**Finding the pressure that gives CsGaO2 (Fd-3m) the wanted density**

For CsGaO2 (Fd-3m), we search for the pressure that gives a density of 5.2 g/cm³ within 0.1 g/cm³, calculating each setting with r2SCAN in VASP. Keep in mind that calculations are available only at 0, 5, 10 and 15 GPa, so the answer has to be one of these settings.

At 10 GPa, the first calculation yields 5.7 g/cm³. So far the result is too high. Recall that pressure raises the density. Following that, we try 0 GPa next and obtain 5.2 g/cm³. The result lies within the tolerance, and we are done.